Question: at which pressure does the mean nearest-neighbour distance of MgF2 (rutile) reach 1.928 Å, within 0.003 Å? We answer it with calculations using PBEsol in Quantum ESPRESSO. The available settings are 0, 2.5, 5, 7.5 and 10 GPa. There are no runs at any other setting.

The first run is at 0 GPa and gives 1.987 Å. Current value: too high. The physics says that pressure usually brings the atoms closer together, so the next setting is 5 GPa, and it yields 1.949 Å. A straight line through the last two runs reaches the target at about 7.8 GPa. The nearest available setting is 7.5 GPa, which gives 1.934 Å. That moved toward the target without reaching it. The next run, further on at 10 GPa, gives 1.920 Å. So the target of 1.928 Å is bracketed by the neighbours 7.5 GPa and 10 GPa, yet both fall outside the tolerance. That ends the search with no setting found. 7.5 GPa is closest, giving 1.934 Å. On a straight line between the two, the target would sit at about 8.6 GPa.